We want the strain along [100] under uniaxial stress at which CsLuC2O6 (C2/c) has a volume per atom of 15.727 Å³, to within 0.009 Å³. The runs below use PET-OMat-S in UPET. Keep in mind that the calculations are available at -2, -1, 0, +1 and +2 % and at no other settings.

Run 1 is at 0 % and yields 15.809 Å³. At this point the result is too high. It is known that stretching a crystal usually gives it more volume. Following that, the next run uses −1 %, and the value there is 15.769 Å³. A straight line through the last two runs reaches the target at about −2.1 %. The nearest available setting is −2 %, which gives 15.724 Å³. This is acceptably close to the target of 15.727 Å³, so the search is complete.